At which pressure does the mean nearest-neighbour distance of KAgBr2 (P-3m1) come to 3.035 Å, within 0.008 Å? We answer this with PET-OMat-S runs in UPET. The setup allows runs at 0, 1, 2 and 3 GPa and at no other settings.

We begin with 0 GPa, which yields 3.049 Å.

We know that pressure usually brings the atoms closer together. With the value too high, the next setting is 1 GPa, and it returns 3.011 Å. Neither 0 GPa nor 1 GPa gives a result within the tolerance of the target value, although 3.035 Å lies between them and the two settings are neighbours. 0 GPa is closer, at 3.049 Å. Drawing a straight line between the two results, the target falls at about 0.4 GPa.